**The pressure that gives Cs2CuSbF6 (P4/mmm) a chosen volume per atom**

The question here is at which pressure the volume per atom of Cs2CuSbF6 (P4/mmm) reaches 17.93 Å³, within 0.20 Å³. It is answered with AM05 calculations in SIESTA 5.4.2. Calculations for this entry are available only at 0, 2.5, 5 and 10 GPa.

The opening run is made at 0 GPa and comes out at 19.90 Å³. So far the result is too high. It is known that pressure lowers the volume per atom, so 2.5 GPa is the natural next step, and it gives 17.87 Å³. This meets the target of 17.93 Å³ within the tolerance, and the search is complete.